This search concerns ZrHf2Se6 (P-31m): which number of layers gives a minimum direct gap of 2.749 eV, within 0.010 eV? Each run is a PBE0@PBE calculation in GPAW 26.7.0. These calculations start from structures that had already been relaxed with PBE+D3(BJ). We can only run the calculations at 1, 2, 3 and 4 layers.

First setting: 4 layers. Result: 2.682 eV. The value from the first run, made at the extreme setting, is too low. With only one direction left, we take 3 layers next. The result is 2.723 eV. The value moved toward the target without reaching it, so we continue to 2 layers and get 2.750 eV. That result is close enough to the target of 2.749 eV, and we stop after three runs.